Problem: at which biaxial strain in the (100) plane does the minimum direct gap of W4Se5S3 (Cm) reach 1.30 eV, within 0.01 eV? We answer this with PBE+D3(BJ) calculations in VASP 6.6.1. Calculations are available only at the following settings: -1.5, -0.75, 0, +0.75 and +1.5 %.

A first calculation at 0 % returns 1.25 eV. This is too low. With one point we cannot tell which way to go, so a second run is made at +1.5 %. It gives 1.34 eV.

From a linear estimate based on the last two results, the target lies near +0.83 %. At +0.75 %, the closest setting, the result is 1.30 eV. That value lies close enough to the target of 1.30 eV, and the search stops after three runs.